This memo tracks a search: for MgAl2O4 (spinel), what pressure brings the isotopically pure lattice thermal conductivity at 300 K to 35.3 W/(m K) within 0.2 W/(m K)? Each run uses PET-OMAD-S in UPET. We can run the calculations at 0, 1.5, 3 and 4.5 GPa and at no other settings.

The first run, at 0 GPa, gives 31.0 W/(m K). Run one was already at the end of the range, and the value was too low. That leaves one direction to go, so the next run used 3 GPa. Result: 34.0 W/(m K). The straight line through the two most recent runs hits the target around 4.3 GPa. At 4.5 GPa, the nearest available setting, we get 35.3 W/(m K). Close enough to the target of 35.3 W/(m K), so we are done after three runs.